Screening of films with (0001) faces for a specified surface energy

The task is to find which of 9 films with (0001) faces has a surface energy of 0.45 J/m², to within 0.04 J/m². The surface energy is calculated for one candidate at a time with CHGNet 0.3.0 in the chgnet package.

Values of mean nearest-neighbour distance from earlier calculations are available for all candidates and are given here.

```
candidate     crystal structure    film  mean nearest-neighbour distance (Å)
Co3Ir(0001)            P6_3/mmc   6.2 Å                                2.493
La(0001)               P6_3/mmc   9.1 Å                                3.701
WSn2(0001)               P6_222   7.5 Å                                2.777
Tl(0001)                    hcp  13.9 Å                                3.469
Fe2O3(0001)                R-3c   8.8 Å                                1.940
Cs(0001)                    hcp   4.4 Å                                5.522
TaGe2(0001)              P6_222   6.8 Å                                2.695
Mn3Sn(0001)            P6_3/mmc   4.3 Å                                2.687
Mg2Au3(0001)              P-3m1   5.6 Å                                2.743
```

The selection draws on earlier results for films with (0001) faces, in which a larger mean nearest-neighbour distance has mostly been accompanied by a lower surface energy. The first calculation, for Co3Ir(0001), yields 1.46 J/m². The value exceeds the target. We therefore moved to La(0001), whose mean nearest-neighbour distance is larger at 3.701 Å, and obtained 0.45 J/m². This is the crystal sought, and the search ends after two runs.